Solution sheet: biaxial strain in the (001) plane and the volume per atom of LaSb (rock salt)

The target is a volume per atom of 36.27 Å³ for LaSb (rock salt), within 0.10 Å³. The setting to vary is the biaxial strain in the (001) plane. Each run uses PBE in VASP 6.6.1. The available settings are -2, -1, 0, +1 and +2 %, and no others.

First run: 0 %. Result: 35.06 Å³. At this point the value is too low. The next setting follows from a known fact: stretching a crystal usually gives it more volume. So we take +1 %. This gives 35.68 Å³. Draw a straight line through the last two results. It meets the target near +2.0 %. So the next run is at +2 %, which gives 36.30 Å³. That is close enough. The search took three runs.

The table below lists all runs in the order in which they were made.

```
strain (%)  volume per atom (Å³)
0                          35.06
1                          35.68
2                          36.30
```